## Share of Os replaced by Ru needed for a chosen Young's modulus in TiOs (CsCl type)

We look for the share of Os replaced by Ru at which TiOs (CsCl type) has a Young's modulus of 297 GPa, within 3 GPa. The runs use PBEsol in VASP. We can only run the calculations at 0, 33.3, 66.7 and 100 %.

A first calculation at 0 % returns 365 GPa. After a first run at the end of the range that came out too high, only one direction is left. 33.3 % gives 340 GPa.

A linear estimate from the last two runs points to about 91 %. We run the nearest setting, 100 %, and get 297 GPa. The result meets the tolerance. We stop here.